Finding a crystal with a given maximum zone-centre phonon frequency without LO shift among crystals that contain molybdenum

Using PBE+D3(BJ) in the unnamed code, we calculate the maximum zone-centre phonon frequency without LO shift of 10 crystals that contain molybdenum one at a time until we find one that reaches 480.5 cm⁻¹ within 30.0 cm⁻¹.

The following table summarises the mean nearest-neighbour distance for all candidates, as obtained in earlier calculations.

| candidate | structure | mean nearest-neighbour distance (Å) |
|---|---|---|
| HfMoS4 | P-6m2 | 2.48 |
| TiMoS4 | P-6m2 | 2.41 |
| V2Mo2O11 | R-3m | 1.77 |
| CrMoSO5 | Pm | 1.72 |
| WMoS4 | P-3m1 | 2.40 |
| CrMoS4 | P-6m2 | 2.34 |
| ZrMoS4 | P-6m2 | 2.48 |
| Nb2WMoS8 | Pmm2 | 2.42 |
| WMoSe4 | Pmmn | 2.53 |
| MoSnTe2Se2 | P-6m2 | 2.90 |

Since earlier results for crystals that contain molybdenum mostly pair a larger mean nearest-neighbour distance with a lower maximum zone-centre phonon frequency without LO shift, we can use the mean nearest-neighbour distance to steer the search among these candidates.

Beginning with TiMoS4, we find a maximum zone-centre phonon frequency without LO shift of 445.1 cm⁻¹. As the last result is too low, we pick CrMoS4, whose mean nearest-neighbour distance of 2.34 Å is smaller, and find 499.6 cm⁻¹. That falls within the tolerance, so the search ends here with this crystal after two runs.